Finding the share of Si replaced by Ge at which SiO2 (P6_3/mmc) reaches the wanted lattice parameter a

My goal was a lattice parameter a of 5.69 Å for SiO2 (P6_3/mmc), within 0.02 Å, by adjusting the share of Si replaced by Ge. I did the calculations in GPAW at the PBE level. I can't choose the setting freely. The runs can be done at 0, 25, 50, 75 and 100 % and at no other values.

The first calculation was at 0 %. It came out at 5.31 Å. The value from my first run was too low, and that run had used the last setting available in that direction. That left one side only, so I tried 25 % and got 5.40 Å. The direction was right but the step too small, so the next run was at 75 %, which gave 5.59 Å. That moved toward the target, though not enough. I continued to 100 % and got 5.70 Å. This is close enough to 5.69 Å, and the search ended with that run. Exactly 5.69 Å should be reached near 97.7 %, interpolating between the results.